Search for the pressure that brings the band gap of NbAlO4 (P-4m2) to 2.11 eV, within 0.01 eV. The values are calculated with PBE in CP2K. The set of possible settings is fixed. It consists of 0, 2, 4, 6 and 8 GPa.

First run: 2 GPa, giving 2.13 eV. This is too high. One run does not show the direction. A second run at 0 GPa gives 2.11 eV. The tolerance is met. The search stops here.